The aim is a distance to the site's neighbours of 3.1401 Å for Mg10InAs (Amm2), within 0.0020 Å, and the setting to vary is the share of Mg replaced by Cd. Each run is a PET-OMAD-S calculation in UPET. I can only run the calculation at 0, 3.33, 5 and 10 %, so I will restrict the search to these settings.

At 5 % I obtain 3.1143 Å. Too low, then. I do not yet know which way to move, so I try 0 %, which gives 3.1412 Å. The result lies within the tolerance of the target, so I am done after two runs. An interpolation between the runs puts the exact value of 3.1401 Å at about 0.20 %.